To find the pressure for which the lattice parameter a of PtSe2 (CdI2 type) is 3.7680 Å (within 0.0010 Å), I ran a series of PBE+D3(BJ) calculations in GPAW 26.7.0. Only 0, 1, 2 and 3 GPa can be used as settings.

Starting at 3 GPa, I obtain 3.7525 Å. The value so far is too low. Since pressure usually shortens the lattice parameters, I moved to 2 GPa, which gave 3.7588 Å. Drawing a straight line through the two most recent results puts the target at roughly 0.5 GPa. The nearest setting I can use is 1 GPa. It gives 3.7652 Å. That moved the result toward the target without reaching it, so the next run was further along, at 0 GPa. It yields 3.7715 Å. Since the target of 3.7680 Å lies between the results of the adjacent settings 0 GPa and 1 GPa, and neither is within the tolerance, the search stops here without a match. I take 1 GPa as the closest setting (3.7652 Å). A linear estimate puts the target at about 0.6 GPa.